The task is to determine at which biaxial strain in the (0001) plane the mean nearest-neighbour distance of Al2GaInO6 (R3) comes to 1.911 Å within 0.002 Å. Each run is a PBEsol calculation in VASP. Only the settings -3.6, -2.4, -1.2 and 0 % are open to calculation, so the search proceeds over this list alone.

We begin at -3.6 % and obtain 1.875 Å. At this stage the value is too low. It is known that stretching a crystal usually moves its atoms apart, and so the setting -1.2 % should bring the value closer to the target. The run gives 1.898 Å. A straight line through the last two runs reaches the target at about +0.2 %. The nearest available setting is 0 %, and it gives 1.911 Å. The result lies within the tolerance, and the search for 1.911 Å is complete after three runs.